At which thickness of a film with (11-20) faces does the minimum direct gap of MgBe2As2 (P-3m1) come to 1.12 eV, within 0.06 eV? We answer this with r2SCAN calculations in VASP 6.6.1. At present, runs can be done only at 3.8, 7.5, 11.3 and 15.1 Å.

Starting at 3.8 Å gives 2.23 eV.

Result of the first run: too high, at the end of the range of settings. The search therefore continues on the one remaining side, with 11.3 Å, which gives 1.28 eV.

Still short of the target after a step in the right direction. The next run, at 15.1 Å, gives 1.08 eV.

That lies within tolerance of the target of 1.12 eV. The search ends after three runs.

Summary of all runs so far, in the order they were made:

| thickness (Å) | minimum direct gap (eV) |
|---|---|
| 3.8 | 2.23 |
| 11.3 | 1.28 |
| 15.1 | 1.08 |